**Tuning the in-plane stress of Mg7ZnO8 (P2/m) by biaxial strain in the (010) plane**

Task: find the biaxial strain in the (010) plane at which Mg7ZnO8 (P2/m) has an in-plane stress of -5.90 GPa (tolerance 1.00 GPa). Calculations are run with MACE-MPA-0+D3(BJ) in MACE. Calculations can be carried out at -3, -1.5, +1.5 and +3 % and at no other settings.

Starting at +1.5 %, a value of 5.22 GPa is found. The value so far is too high. Since more stretching needs more tensile stress, the next setting was taken on the side this indicates: -1.5 %, which gave -5.73 GPa. The result lies within the tolerance of the target, so the search was ended after two runs.